Ta2NbW3 (Cmmm): adjusting biaxial strain in the (001) plane to reach a given density

Using UPET at the PET-OMAD-S level, we searched for the biaxial strain in the (001) plane giving Ta2NbW3 (Cmmm) a density of 16.703 g/cm³, within 0.030 g/cm³. Calculations can only be run at the following settings: -2, -1, 0, +1 and +2 %.

The first run, at 0 %, gives 16.855 g/cm³.

So far the result is too high, and stretching a crystal usually lowers its density. That points to +1 %, which gives 16.720 g/cm³. That is within the tolerance of the target, so the search stops here.